## Tuning the mean nearest-neighbour distance of ScInN2 (R-3m) by adjusting the biaxial strain in the (0001) plane

At what biaxial strain in the (0001) plane does the mean nearest-neighbour distance of ScInN2 (R-3m) reach 2.2765 Å, to within 0.0020 Å? Calculations with PET-OMat-S+D3(BJ) in UPET answer the question. The choice is limited, as the calculations can be carried out only at -1.6, -0.8, 0, +0.8 and +1.6 %.

At 0 %, the starting point, the result is 2.2683 Å. So far the value is too low. Since stretching a crystal usually moves its atoms apart, the next setting to try is +0.8 %, which gives 2.2774 Å. The result is within the tolerance, so the search finishes after two runs.